**A target band gap among crystals that contain cadmium**

Which of these 10 crystals that contain cadmium has a band gap of 0.370 eV, within 0.050 eV? We find out by calculating one candidate after another with PBEsol in Quantum ESPRESSO. Earlier calculations give the formation energy for each candidate, as follows.

<table>
<tr><th>candidate</th><th>structure</th><th>formation energy (eV/atom)</th></tr>
<tr><td>Cd3N</td><td>P-6m2</td><td>0.50</td></tr>
<tr><td>CdCu2SiSe4</td><td>Pmn2_1</td><td>−0.36</td></tr>
<tr><td>ZnCd4HgTe6</td><td>Pm</td><td>−0.32</td></tr>
<tr><td>Ga3InCd2O8</td><td>R-3m</td><td>−1.66</td></tr>
<tr><td>MgZnCdSe3</td><td>P3m1</td><td>−0.79</td></tr>
<tr><td>Al2Cd3O6</td><td>R3m</td><td>−1.77</td></tr>
<tr><td>CdNiHg2Pb2</td><td>R-3m</td><td>0.11</td></tr>
<tr><td>MgZn2Cd3S6</td><td>P3m1</td><td>−0.80</td></tr>
<tr><td>Ba2CdHgS4</td><td>Pmn2_1</td><td>−1.30</td></tr>
<tr><td>Ba2CdPtC6</td><td>Fm-3m</td><td>2.02</td></tr>
</table>

Earlier results for crystals that contain cadmium show that those with a higher formation energy mostly have a smaller band gap. That guides the choice here.

Starting with MgZnCdSe3, we get a band gap of 0.958 eV. Too high, so we go to a higher formation energy: CdNiHg2Pb2 (0.11 eV/atom), which gives 0.000 eV. On a straight line through the last two points, the target needs a formation energy of roughly −0.24 eV/atom. Nearest among those left: ZnCd4HgTe6, at −0.32 eV/atom. It gives 0.372 eV. This crystal meets the condition, and the search ends here.